For RbBSe3 (P2_1/c), the share of Se replaced by S is to be found at which the lattice parameter a equals 7.355 Å within 0.010 Å. Runs are made with r2SCAN in VASP. Runs are limited to the following settings: 0, 25, 58.3, 83.3 and 100 %.

The first run, at 100 %, gives 7.123 Å. The first run was made at an extreme of the available settings, and the value obtained was too low. Only the settings on one side therefore remain, and 58.3 % is taken next. It gives 7.157 Å. The direction is correct, but a larger step is needed. At 25 %, a value of 7.281 Å is found. From a straight line through the two latest points, the target is expected at about 5 %. A run at 0 %, the nearest possible setting, gives 7.358 Å. Agreement with the target within the tolerance is reached, and the search is closed, four runs having been made.